This search runs through 12 crystals of space group P3m1 that contain iodine to find a band gap of 0.52 eV, allowing 0.06 eV. Calculations with PBE+D3(BJ) in GPAW 26.7.0 are done for one crystal at a time.

Values of the formation energy from earlier calculations are given below for all candidates.

```
candidate	formation energy (eV/atom)
HfAsI	-0.827
TaAsI	-0.210
HgPb2I6	-0.815
Be2AsI	-0.156
Zn2AsI	-0.303
ZnHgPI	-0.249
CaZnAsI	-0.745
Zn4P2IBr	-0.375
NaSbI2Cl2	-0.912
HgPbI4	-0.752
MgZnAsI	-0.529
CdI2	-0.879
```

In earlier results for crystals of space group P3m1 that contain iodine, the formation energy and the band gap mostly move in opposite directions: a higher formation energy comes with a smaller band gap. The search uses this. The calculation for ZnHgPI, the first candidate, yields 0.15 eV. To raise the value, a candidate with a lower formation energy is taken: Zn4P2IBr, at −0.375 eV/atom. The result is 0.15 eV. The value lies below the target. Next comes MgZnAsI, which has a lower formation energy, namely −0.529 eV/atom, and gives 0.56 eV. This crystal fulfils the condition. The search ends after three runs.